# Identifying a crystal with a given maximum atomic spin moment among crystals of space group P3m1

Which of the 12 crystals of space group P3m1 has a maximum atomic spin moment of 1.975 μB, within 0.100 μB? To answer this, candidates were calculated one after another with LDA in VASP. All calculations were carried out on structures relaxed beforehand with PBEsol.

The table below gives the density of states near the Fermi level of every candidate as known from previous calculations.

```
candidate   DOS within 0.2 eV of the Fermi level (states/eV per atom)
Mn2NiSe2S                                                       0.572
Co3NiSiGe                                                       0.935
CoNiCu2                                                         0.696
TiNbCrN3                                                        0.501
Mn2CuSe2S                                                       0.533
ZrHfVSe6                                                        0.607
MnFeCo4Ni2                                                      1.301
Co3NiSiPb                                                       1.274
Co3NiSiSn                                                       1.003
Hf3V2                                                           1.399
CoRh                                                            1.450
Mn2FeSe2S                                                       0.844
```

In previous work on crystals of space group P3m1, crystals with a higher density of states near the Fermi level were found for the most part to have a smaller maximum atomic spin moment. This observation informed the order in which candidates were examined.

The first candidate, Co3NiSiGe, gave a maximum atomic spin moment of 0.169 μB. Since the value was too low, TiNbCrN3 was calculated next, its density of states near the Fermi level of 0.501 states/eV per atom being lower. The result was 2.041 μB. As the value lies within the tolerance, this is the crystal sought, found after two runs.